HfSeS (Pm): biaxial strain in the (001) plane for a specified volume per atom

The biaxial strain in the (001) plane that brings the volume per atom of HfSeS (Pm) to 22.566 Å³ ± 0.030 Å³ is sought, using PBE+D3(BJ) in VASP. Permitted settings for the runs are -1.5, -1, -0.5 and 0 %. Intermediate values are not available.

The first run, at 0 %, gives 22.919 Å³.

The current value is too high, and stretching a crystal usually gives it more volume. The search therefore moves to -0.5 %. The result there is 22.735 Å³.

A linear estimate from the last two runs puts the target at about -0.96 %. The run at -1 %, the closest setting, gives 22.549 Å³.

The result lies within the tolerance, and no further runs are needed.